This search goes through 12 crystals with the half-Heusler structure to find a refractive index of 4.2, within 0.1. One candidate is calculated at a time, using PBEsol in VASP 6.6.1.

Known values of the minimum direct gap, from earlier calculations, are listed for each candidate below.

| candidate | minimum direct gap (eV) |
|---|---|
| HfPtSi | 2.137 |
| ZrIrSb | 1.819 |
| TiCoSb | 1.790 |
| SrICl | 4.091 |
| BaHF | 3.709 |
| ZrNF | 3.752 |
| TiCoBi | 1.626 |
| LaOF | 4.998 |
| LiGaC | 1.917 |
| ZrCoAs | 1.953 |
| TaIrSi | 1.382 |
| TiPdGe | 1.519 |

For crystals with the half-Heusler structure, earlier results show that the refractive index is mostly lower where the minimum direct gap is larger. This helps in choosing which candidate to try.

The first candidate is TiCoSb. Its refractive index comes out as 4.5.

That is too high, so the next candidate has a larger minimum direct gap: HfPtSi, with 2.137 eV. It gives 3.9.

A straight line through the last two results reaches the target at a minimum direct gap near 1.963 eV. Next is ZrCoAs, closest at 1.953 eV, which gives 4.2.

That matches the target of 4.2, so this is the crystal sought. The search stops here.